We next determine the strain along [0001] under uniaxial stress that gives Zn5SeS4 (R3m) a uniaxial stress of 1.2 GPa, within 0.2 GPa, through a series of PET-OMat-S calculations in UPET 0.3.1. Runs are available at -2, -1, +1 and +2 % and at no other settings.

The first run, at −1 %, gives −1.2 GPa. The value so far is too low. Since more stretching needs more tensile stress, the next run moved to +2 %, which gave 2.2 GPa. Following a straight line through the two most recent runs, we expect the target around +1.1 %. At +1 %, the nearest available setting, we obtain 1.1 GPa. The result falls within the tolerance, so this setting is the one we keep.